### The electronic permittivity of crystals that contain bromine: looking for a match

The task is to find, among 11 crystals that contain bromine, a crystal with an electronic permittivity of 3.9 give or take 0.1. We work through the candidates one by one, using PBE in VASP. Earlier calculations give us a starting point: the minimum direct gap of each candidate, shown in the table below.

| candidate | minimum direct gap (eV) |
|---|---|
| Sr2Bi2BrClO4 (Amm2) | 3.39 |
| KBr (rock salt) | 4.31 |
| Sr2BrN (R-3m) | 1.99 |
| Rb2IBr (P4/mmm) | 3.42 |
| AgBr (rock salt) | 2.44 |
| CsTlHBr (P4mm) | 1.82 |
| Na2BrCl (R-3m) | 4.17 |
| Na3BrCl2 (Immm) | 4.43 |
| CsBr (CsCl type) | 4.26 |
| Cs2Rb2BrCl3 (P4mm) | 4.61 |
| Rb3BrCl2 (P-3m1) | 4.55 |

Among crystals that contain bromine, a larger minimum direct gap usually goes with a lower electronic permittivity, according to earlier results. This helps us decide which candidate to try next. The search opens with Rb2IBr, whose calculated electronic permittivity is 3.0. The result is below the target. We therefore move to a smaller minimum direct gap and try AgBr (2.44 eV), which gives 5.9. A straight line through the last two results puts the target at a minimum direct gap of about 3.12 eV. Of the candidates left, Sr2Bi2BrClO4 comes nearest (3.39 eV), and it gives 4.2. So the search ends without a match. Going by the results so far and the rule that guided the search, the crystal we want should have a minimum direct gap between 3.39 eV and 3.42 eV, but none of the untried candidates falls in that range. The closest result was that of Sr2Bi2BrClO4, at 4.2.